Which of 10 crystals that contain titanium has a density of 8.67 g/cm³ within 0.20 g/cm³? Candidates calculated in turn with SOGGA using VASP. Table of candidates with mean atomic mass, known in advance:

| candidate | structure | mean atomic mass (u) |
|---|---|---|
| Ti2Ta2CN | P3m1 | 80.61 |
| Zr4Ti4Ag3Hg | I4mm | 90.05 |
| Ti5Se4 | I4/m | 61.69 |
| TiCo3 | Cu3Au type | 56.17 |
| TiCo2Sn | Heusler | 71.11 |
| HfTiCN | P4mm | 63.09 |
| Ti4CN2 | I-4m2 | 33.07 |
| HfTi5Si4 | P4/m | 53.02 |
| MgTiO3 | R-3 | 24.03 |
| TiPd | Pmma | 77.14 |

Earlier results for crystals that contain titanium show that a higher mean atomic mass mostly goes with a higher density. This guides the choice of candidates here. Began with Ti4CN2, which gives 5.12 g/cm³. To bring the result up, TiCo2Sn is calculated next, with a higher mean atomic mass of 71.11 u. It gives 8.79 g/cm³. Accepted as the crystal looked for. Total: two runs.